At which biaxial strain in the (001) plane does the mean nearest-neighbour distance of CoGe2 (rutile) reach 2.287 Å, within 0.002 Å? Calculations with PBEsol in Quantum ESPRESSO 7.5 are used to find out. Runs can be performed at 0, +1, +2 and +3 % and at no other settings.

The search begins at 0 %, which gives 2.271 Å.

It is established that stretching a crystal usually moves its atoms apart. With the value so far too low, the search continues at +1 %. The result is 2.286 Å.

This meets the tolerance. The search is complete.